Which of 12 crystals of space group P4/m has a band gap of 2.799 eV, to within 0.200 eV? We calculate the band gap with HSE06@PBE in GPAW 26.7.0, one candidate at a time. The atomic positions and cell shapes come from an earlier relaxation with PBE.

The following table gives the mean atomic mass of all candidates, known before the search begins.

<table>
<tr><th>candidate</th><th>mean atomic mass (u)</th></tr>
<tr><td>Na2SnPbI6</td><td>113.3</td></tr>
<tr><td>Rb4BrClF2</td><td>61.9</td></tr>
<tr><td>Li2SnPbI6</td><td>110.1</td></tr>
<tr><td>KNa2SbI6</td><td>96.8</td></tr>
<tr><td>Sr2HfPbO6</td><td>65.7</td></tr>
<tr><td>Sr4Zr2SnPbO12</td><td>52.5</td></tr>
<tr><td>Cs2CdSnI6</td><td>125.8</td></tr>
<tr><td>Cs2SnPbI6</td><td>135.3</td></tr>
<tr><td>Sr2HfSnO6</td><td>56.8</td></tr>
<tr><td>Na2TaNbO6</td><td>41.6</td></tr>
<tr><td>Sr2ZrHfO6</td><td>54.1</td></tr>
<tr><td>Li2TaSbO6</td><td>41.3</td></tr>
</table>

We let earlier results for crystals of space group P4/m guide the choice. In those, a higher mean atomic mass mostly came with a smaller band gap. We begin with Sr2ZrHfO6, for which the calculation gives 5.283 eV. The result is above the target. We therefore try Li2SnPbI6, with a higher mean atomic mass of 110.1 u, and obtain 1.503 eV. The last two results, joined by a straight line, reach the target at a mean atomic mass of roughly 90.9 u. KNa2SbI6, with 96.8 u, is the nearest candidate left, and its result is 0.799 eV. The value for KNa2SbI6 lies further from the target, which the rule of thumb did not predict. So the mean atomic mass is not all that matters, and we go on. Since we are below the target, we choose a crystal with a lower mean atomic mass. Sr2HfSnO6, at 56.8 u, gives 4.957 eV. The value lies above the target. Moving to a higher mean atomic mass, we calculate Sr2HfPbO6, whose mean atomic mass is 65.7 u, and get 2.789 eV. The search is finished, since this crystal comes close enough to 2.799 eV. It took five runs.